**Tuning the volume per atom of SiGe2Sn (Pm) by biaxial strain in the (100) plane**

I need the biaxial strain in the (100) plane at which SiGe2Sn (Pm) has a volume per atom of 25.19 Å³, with a tolerance of 0.03 Å³. To find it I ran SevenNet-0 calculations in SevenNet 0.13.0 at several settings. Runs are available only at -1.5, -0.75, 0, +0.75 and +1.5 %.

The first run, at +0.75 %, gives 25.66 Å³.

It is known that stretching a crystal usually gives it more volume. The value I have is too high, so I stepped to -0.75 % on the appropriate side and obtained 25.34 Å³.

From the last two runs, a linear estimate points to about -1.45 %, so I chose -1.5 % as the nearest available setting. It gives 25.18 Å³.

This value is acceptable, and I stopped the search.